This part of the data set asks at which pressure the effective hole mass of MgSnS2 (P4/nmm) reaches 0.77 mₑ, within 0.03 mₑ. The answer comes from calculations with r2SCAN+rVV10 in VASP 6.6.1. Within this data set, results can only be looked up at 0, 2, 4 and 6 GPa.

A first run is made at 6 GPa. It gives 0.65 mₑ. The search started at one end of the available settings. That first value is too low, so the remaining candidates all lie on one side, and 2 GPa comes next. Its result is 0.93 mₑ. A straight line through the last two runs reaches the target at about 4.3 GPa. The nearest available setting is 4 GPa, which gives 0.77 mₑ. This meets the target of 0.77 mₑ within the tolerance. The search took three runs in total.